I searched for the biaxial strain in the (001) plane that gave Fe3CoNi7Pd (Pmm2) a density of 8.948 g/cm³ within 0.005 g/cm³, calculating each setting with EAM in LAMMPS. Runs were possible at -0.75, 0, +0.75 and +1.5 % and at no other settings.

Starting at −0.75 %, I got 8.984 g/cm³. With the result too high, I used the fact that stretching a crystal usually lowers its density to pick the side of the next step. 0 % gave 8.946 g/cm³. With that run inside the tolerance, the search was complete after two runs. If one interpolates between the runs, 8.948 g/cm³ exactly would fall at about −0.039 %.